Finding the pressure that gives CuI (zinc blende) a chosen bulk modulus

Using PBEsol in Quantum ESPRESSO, we search for the pressure at which the bulk modulus of CuI (zinc blende) comes to 52.0 GPa, allowing a deviation of 0.5 GPa. The setting must come from the list 0, 0.5, 1 and 2 GPa, as these are the only values at which a run is possible.

A first calculation at 1 GPa returns 55.4 GPa. Too high a value and only one run leave the direction open. A second calculation at 0 GPa returns 50.9 GPa.

The results at 0 GPa and 1 GPa bracket the target. We therefore calculate at 0.5 GPa, between them, and find 53.3 GPa. Both 0 GPa and 0.5 GPa, two adjacent settings, miss the tolerance, although their results enclose the target 52.0 GPa. The best available choice is 0 GPa, with 50.9 GPa. Linear interpolation between the two results gives about 0.23 GPa as the point where the target lies.